Screening of films with (100) faces for a set work function

WC calculations in SIESTA 5.4.2 are run one candidate at a time to find which of 12 films with (100) faces has a work function of 1.94 eV, within 0.05 eV.

Earlier calculations give the mean nearest-neighbour distance for each candidate, as listed below.

| candidate | crystal structure | film | mean nearest-neighbour distance (Å) |
|---|---|---|---|
| Zn3Hg3Br2F10(100) | – | 10 Å, Br at the surface | 2.117 |
| ZrCuSiP(100) | P4/nmm | 5.3 Å | 2.452 |
| MgZnPb2(100) | – | 11 Å, Zn at the surface | 3.059 |
| In5Bi3As2(100) | – | 12 Å, As at the surface | 2.900 |
| Co2SiGe(100) | P2_1 | 8.9 Å | 2.322 |
| PdPtSiGe(100) | Pmn2_1 | 5.4 Å | 2.426 |
| Ag3Sn(100) | – | 7 Å, Ag at the surface | 2.917 |
| La2Sb(100) | I4/mmm | 4.6 Å | 3.205 |
| NbMo(100) | – | 8 Å, Mo at the surface | 2.673 |
| Rb2BaZn6Sn6(100) | – | 7 Å, Rb at the surface | 2.887 |
| In5Bi3Sb2(100) | – | 12 Å, Sb at the surface | 3.079 |
| AgAu2Sn(100) | – | 7 Å, Au at the surface | 2.905 |

Among films with (100) faces, a larger mean nearest-neighbour distance has mostly gone with a smaller work function in earlier results. The search uses this as a guide.

Rb2BaZn6Sn6(100) is the first candidate. Its work function is 3.61 eV.

Too high. Next comes In5Bi3Sb2(100), whose mean nearest-neighbour distance is larger at 3.079 Å, and it gives 4.06 eV.

With In5Bi3Sb2(100), the result moved away from the target, against expectation from mean nearest-neighbour distance. Other factors play a part, and the search goes on. La2Sb(100) follows, as its mean nearest-neighbour distance of 3.205 Å is larger and the last result was too high. The result is 1.94 eV.

With the target of 1.94 eV met within the tolerance, this crystal is the one that was looked for.